The share of Si replaced by Al at which the density of states near the Fermi level of Si3C (P-4m2) reaches 0.202 states/eV per atom, within 0.002 states/eV per atom, is sought by calculations with WC in SIESTA. Before these calculations, the structures were relaxed with r2SCAN. No settings other than 0, 4.17, 8.33 and 16.67 % can be used for runs.

A value of 0.268 states/eV per atom results from the initial run at 16.67 %.

8.33 % was chosen next and gave 0.202 states/eV per atom. It was selected because the first run, made at an extreme setting, gave a value that was too high, which leaves only the settings on one side.

With this, 0.202 states/eV per atom is reached within the tolerance, and no further setting is tried.